The aim here is to find the share of Ni replaced by Co at which NiH (rock salt) has a lattice parameter a of 3.674 Å, within 0.001 Å. The lattice parameter a was calculated with PBEsol in GPAW 26.7.0. The setting can take only the values 0, 25, 50, 75 and 100 %, and no other values were available for the calculations.

Starting at 50 %, we obtain 3.669 Å. This is too low, and a single run does not show in which direction to move, so a second run was made at 100 %. It gives 3.660 Å. Fitting a straight line to the last two points gives an estimate of about 22 %. The next run is at the nearest available setting, 25 %, and gives 3.670 Å. This moved toward the target but fell short of it. Going further, to 0 %, gives 3.674 Å. That result lies within the tolerance, so the search stops after four runs.